## Finding a target minimum optical phonon frequency among crystals of space group P-3m1

Which of 9 crystals of space group P-3m1 has a minimum optical phonon frequency of 175.86 cm⁻¹, within 3.00 cm⁻¹? We calculate the minimum optical phonon frequency with r2SCAN+D3(BJ) in the unnamed code, one candidate at a time. The table lists the volume per atom of every candidate, taken from earlier calculations.

<table>
<tr><th>candidate</th><th>volume per atom (Å³)</th></tr>
<tr><td>Al2Cd2Se5</td><td>24.263</td></tr>
<tr><td>ZrTiS4</td><td>20.936</td></tr>
<tr><td>ZrSnS4</td><td>22.827</td></tr>
<tr><td>ZrSnTe4</td><td>31.890</td></tr>
<tr><td>Sc2VN3</td><td>10.134</td></tr>
<tr><td>ZrSnSe4</td><td>25.912</td></tr>
<tr><td>ScGaAu2S4</td><td>20.976</td></tr>
<tr><td>SnSeS</td><td>24.622</td></tr>
<tr><td>ZrNb3S8</td><td>20.016</td></tr>
</table>

The choice follows a trend seen in earlier results for crystals of space group P-3m1. Those with a larger volume per atom mostly have a lower minimum optical phonon frequency.

1. For ZrTiS4, the first candidate, the calculation gives 32.80 cm⁻¹.
2. The result stays under the target. The next candidate, Sc2VN3, has a smaller volume per atom (10.134 Å³) and gives 175.03 cm⁻¹.

This crystal meets the target of 175.86 cm⁻¹. The search ends after two runs.